This search goes through 16 gallium vacancies one at a time, calculating the defect formation energy with PET-OMat-S in UPET, until one reaches 1.570 eV within 0.200 eV.

Earlier calculations give the following values of outward shift of the neighbours for the candidates.

```
candidate    crystal structure                                                                defect  mean outward shift of neighbours (Å)
Ga3NO3                    R-3m                            Ga vacancy (next to 6 O), cell of 27 atoms                                  0.18
GaPbBO4                   Pnma                                          Ga vacancy, cell of 27 atoms                                  0.13
YScGaN3                   P3m1  Ga vacancy, −3% biaxial strain in the (0001) plane, cell of 23 atoms                                  0.11
AlGa2In2N5                 R3m                            Ga vacancy (site 2 of 2), cell of 39 atoms                                  0.12
AlGa5Sb2As4                 Cm                            Ga vacancy (site 4 of 5), cell of 23 atoms                                 −0.13
Li4Ga2PdPt                 R3m                            Ga vacancy (8-fold site), cell of 31 atoms                                 −0.21
Ga5InAs4P2                P3m1                            Ga vacancy (site 2 of 5), cell of 35 atoms                                 −0.17
CaGa2                 P6_3/mmc                                          Ga vacancy, cell of 23 atoms                                 −0.04
GaAlN2                      Cm                            Ga vacancy (site 1 of 3), cell of 35 atoms                                  0.15
Ga5InAs5P                 P3m1                            Ga vacancy (site 5 of 5), cell of 35 atoms                                 −0.59
Al2Ga2SbN3                  Pm                            Ga vacancy (next to 1 N), cell of 31 atoms                                  0.06
Ga3In3SbAs5               P3m1                            Ga vacancy (site 1 of 3), cell of 35 atoms                                 −0.11
Ga2In2AsP3                 R3m                            Ga vacancy (next to 4 P), cell of 31 atoms                                 −0.09
Ga2AsP                   P-4m2                                          Ga vacancy, cell of 31 atoms                                 −0.20
Ga2InN3                     Cm                            Ga vacancy (site 1 of 4), cell of 23 atoms                                  0.22
Ga3AsP2                   P3m1                            Ga vacancy (next to 4 P), cell of 23 atoms                                 −0.08
```

For gallium vacancies, earlier data show a higher defect formation energy mostly accompanying a larger outward shift of the neighbours. That trend informs which candidate comes next.

Starting with the Ga vacancy in Ga3NO3: 7.079 eV. Too high. Moving to a smaller outward shift of the neighbours, we try the Ga vacancy in Li4Ga2PdPt (−0.21 Å), which gives 1.642 eV. This crystal meets the target of 1.570 eV, so no further candidates need checking.